# Screening of crystals of space group P6_3/mcm that contain silicon for a target maximum zone-centre phonon frequency without LO shift

The task was to find which of 8 crystals of space group P6_3/mcm that contain silicon had a maximum zone-centre phonon frequency without LO shift of 423.85 cm⁻¹, within 30.00 cm⁻¹. The maximum zone-centre phonon frequency without LO shift was calculated with MACE-MPA-0 in MACE 0.3.16 for one candidate at a time. The table below lists the volume per atom of each candidate, taken from earlier calculations.

```
candidate  volume per atom (Å³)
Zr3Mo2Si3                17.022
Lu2Si3O9                 13.047
Nb3W2Si3                 15.612
Hf3W2Si3                 16.411
In2Si3O9                 12.822
Y2Si3O9                  13.669
Ti3W2Si3                 15.283
Zr3Ta2Si3                17.793
```

Earlier results for crystals of space group P6_3/mcm that contain silicon showed that those with a larger volume per atom mostly had a lower maximum zone-centre phonon frequency without LO shift, and this was used to guide the choice of candidates.

The first calculation was for Lu2Si3O9, and the result was 1057.74 cm⁻¹. Because the result was too high, the search turned to a larger volume per atom. Hf3W2Si3, with a volume per atom of 16.411 Å³, gave 344.11 cm⁻¹. A straight line through the last two results put the target at a volume per atom of about 16.035 Å³. Of the remaining candidates, Nb3W2Si3 came closest, with 15.612 Å³, and it gave 393.52 cm⁻¹. A linear estimate from the last two results placed the target at a volume per atom of about 15.122 Å³. The nearest candidate left was Ti3W2Si3 (15.283 Å³), which gave 419.83 cm⁻¹. This matched the target of 423.85 cm⁻¹, and the search was stopped.